Target mean nearest-neighbour distance of Ba2Mn2BiSb3 (Immm): search over biaxial strain in the (001) plane

Runs with PET-OMat-S in UPET determine at which biaxial strain in the (001) plane the mean nearest-neighbour distance of Ba2Mn2BiSb3 (Immm) comes to 3.0399 Å, within 0.0050 Å. Runs are possible only at the following settings: -3, -1.5, 0, +1.5 and +3 %.

At +3 % the result is 3.1191 Å. The current value is too high. It is known that stretching a crystal usually moves its atoms apart. The next setting is therefore 0 %, giving 3.0714 Å.

Taking the last two runs as a straight line, the target falls at about -2.0 %. The closest setting available, -1.5 %, yields 3.0432 Å. This is within the tolerance. The search is complete after three runs.